In this section, the pressure was sought at which the mean nearest-neighbour distance of Re (hcp) reached 2.7349 Å to within 0.0010 Å. The runs were made with r2SCAN in the unnamed plane-wave code. Only the settings 0, 2.5, 5, 7.5 and 10 GPa were open to calculation.

Starting at 0 GPa, the calculation gave 2.7410 Å. Because pressure usually brings the atoms closer together, and the value up to this point was too high, 5 GPa was taken as the next setting. It yielded 2.7296 Å. The last two runs, joined by a straight line, pointed to about 2.7 GPa. The next run was therefore made at 2.5 GPa, the nearest setting available, and gave 2.7352 Å. This was within the tolerance: 2.5 GPa gave 2.7352 Å, and the target of 2.7349 Å was reached after three runs.